# Screening crystals of space group R-3m that contain tungsten by Debye temperature

We searched 12 crystals of space group R-3m that contain tungsten for a Debye temperature of 470 K within 7 K, running PET-OMat-S in UPET on one candidate at a time. The mean nearest-neighbour distance of each candidate was known from earlier calculations:

| candidate | mean nearest-neighbour distance (Å) |
|---|---|
| Zr2VMn4W | 2.63 |
| TiWSi2 | 2.52 |
| CrW4 | 2.70 |
| Co3IrW2 | 2.51 |
| VMn4Cr2W | 2.44 |
| Cr7W6 | 2.53 |
| TaW6Mo | 2.74 |
| Ta2Nb2WP5 | 2.49 |
| Ta5W2C7 | 2.21 |
| Ta3W2C5 | 2.20 |
| Ti2VMn4W | 2.53 |
| Hf2VMn4W | 2.62 |

We relied on a trend seen earlier for crystals of space group R-3m that contain tungsten, where those with a larger mean nearest-neighbour distance mostly had a lower Debye temperature. First, Ta3W2C5 was calculated and gave 501 K. This was too high, so the next candidate had a larger mean nearest-neighbour distance: Ta5W2C7, at 2.21 Å. It gave 505 K. Ta5W2C7 did not follow the rule of thumb, and its result moved away from the target. The mean nearest-neighbour distance was clearly not all that mattered, and we kept going. To bring the value down, we picked VMn4Cr2W, with a larger mean nearest-neighbour distance of 2.44 Å, and obtained 470 K. This crystal was the one sought, which ended the search.